Among 11 crystals that contain lutetium, the crystal with an elastic constant C11 of 263 GPa, within 10 GPa, was searched for by calculating candidates individually with MACE-MPA-0 in MACE 0.3.16. The table below gives the mean nearest-neighbour distance of every candidate as known from previous calculations.

| candidate | structure | mean nearest-neighbour distance (Å) |
|---|---|---|
| LuY2N3 | P-3m1 | 2.4223 |
| LuSc3O6 | R3 | 2.0885 |
| LuAl3 | P6_3/mmc | 2.8204 |
| LuMg | CsCl type | 3.2328 |
| LuScO3 | P3m1 | 2.1562 |
| LuScTi2O6 | P-3m1 | 2.0359 |
| Lu3GaN4 | Pm-3m | 2.3264 |
| LuNiPtSi2 | I4mm | 2.4591 |
| LuTiN2 | P4/mmm | 2.2419 |
| LuScIn2O6 | P-3m1 | 2.1415 |
| LuTl3 | Cu3Au type | 3.3432 |

Among crystals that contain lutetium, earlier results show that a larger mean nearest-neighbour distance generally goes with a lower elastic constant C11. This trend guided the choice of candidates.

1. The initial candidate was LuMg, whose elastic constant C11 came out at 62 GPa.
2. The result lies below the target. The next candidate, LuNiPtSi2, has a smaller mean nearest-neighbour distance (2.4591 Å) and gave 192 GPa.
3. A linear estimate based on the two latest results puts the target near a mean nearest-neighbour distance of 2.0365 Å. The nearest remaining candidate is LuScTi2O6, with 2.0359 Å, which yielded 270 GPa.

This crystal thus satisfies the target of 263 GPa and concludes the search.